The aim here is to find the biaxial strain in the (001) plane at which ScAs (rock salt) attains an in-plane stress of -3.29 GPa, to within 0.60 GPa. The answer comes from calculations with PBEsol, run in the unnamed code. Calculations are available only at the following settings: -2.4, -1.2, +1.2 and +2.4 %.

At +2.4 %, the starting point, the calculation returns 4.90 GPa. It is well established that more stretching needs more tensile stress. As the current result was too high, the setting +1.2 % was the sensible next choice, and it returned 2.64 GPa. The two latest results, joined by a straight line, suggest about -1.9 %. At -2.4 %, the closest available value, the calculation gives -6.58 GPa. A linear estimate from the two most recent results points to roughly -1.1 %. The closest setting that can be used is -1.2 %, and it yields -3.06 GPa. That is close enough to the target of -3.29 GPa, so the search stops after four runs.